**Finding the strain along [110] under uniaxial stress at which TiAl (P4/nmm) reached a chosen mean nearest-neighbour distance**

I wanted to know at which strain along [110] under uniaxial stress the mean nearest-neighbour distance of TiAl (P4/nmm) would come to 2.775 Å, within 0.001 Å. This was worked out with RPBE calculations in the unnamed plane-wave code. Runs were possible only at the settings 0, +1, +2 and +3 %, so the calculations were limited to these values.

The search began at 0 %, with a result of 2.799 Å. The value from the first run was too high, and that run had been made at one end of the range of settings. This left only settings on one side, and of these +2 % was run next, giving 2.782 Å. The last two runs, joined by a straight line, pointed to about +2.8 %. Since the nearest available setting was +3 %, the run was made there. It gave 2.775 Å. As this was close enough to 2.775 Å, the search was finished.